Which of 12 crystals that contain cadmium comes to a band gap of 2.090 eV, give or take 0.100 eV? To find out, PBEsol+D3(BJ) calculations in GPAW 26.7.0 are run for one candidate at a time. The geometries are taken from an earlier relaxation carried out with r2SCAN.

The mean atomic mass of every candidate is already known and is listed below.

| candidate | mean atomic mass (u) |
|---|---|
| Ga2CdSe4 (I-4) | 81 |
| CsCdAs3O6 (R3) | 51 |
| SrCd2Sb2 (P-3m1) | 111 |
| HgCdTe2 (P-4m2) | 142 |
| Cd2Cu4Si2Te3Se5 (Cm) | 82 |
| Cd6SeS5 (P3m1) | 76 |
| MgZn3Cd2O6 (Cm) | 45 |
| ZnCd2Te3 (Imm2) | 112 |
| ZnAl4CdSe8 (C2) | 66 |
| ZnGa4CdSe8 (C2) | 78 |
| Mg3Zn2CdO6 (P3m1) | 34 |
| CdAl2O4 (spinel) | 33 |

For crystals that contain cadmium, earlier calculations indicate that where the mean atomic mass is higher, the band gap is mostly smaller. This trend steers the search. The crystal Ga2CdSe4 comes first, and its band gap turns out to be 1.381 eV. Since the result lies below the target, the next candidate should have a lower mean atomic mass. The crystal CsCdAs3O6, with 51 u, gives 2.492 eV. By a linear estimate from the last two results, the target corresponds to a mean atomic mass near 62 u. The closest remaining candidate is ZnAl4CdSe8 (66 u), which yields 2.050 eV. This result lies within the tolerance, and the crystal is the one sought.